Question: at which shear strain between [001] and [100] does the mean nearest-neighbour distance of AlGa2P3 (Imm2) reach 2.363 Å, within 0.001 Å? The answer is obtained from PBE calculations in Quantum ESPRESSO. Calculations are available only at 0, +2.25, +4.5 and +6.75 %.

An initial calculation at 0 % gives 2.382 Å.

Run 1 was placed at a boundary setting and returned a value above the target. All remaining candidates lie on one side of it. The next run, at +4.5 %, returned 2.363 Å.

This is within the tolerance of the target, and the search ends.